**On the strain along [010] under uniaxial stress required for a given density of Si2Ge3Sn (Imm2)**

For Si2Ge3Sn (Imm2), the strain along [010] under uniaxial stress is sought at which the density equals 4.65 g/cm³ within a tolerance of 0.01 g/cm³. The calculations are done with PBEsol in the unnamed code. Runs are possible at -3, -2, -1 and 0 %, and at no intermediate or other setting.

A first run is made at -2 %. It gives 4.70 g/cm³. It is known that stretching a crystal usually lowers its density. As the value so far is too high, the next setting lies on the side this indicates, and the run at -1 % gives 4.68 g/cm³. The straight line through the two most recent results meets the target at roughly +0.5 %. At 0 %, the nearest setting available, the result is 4.65 g/cm³. The target is thus met within the tolerance, and the search concludes after three runs.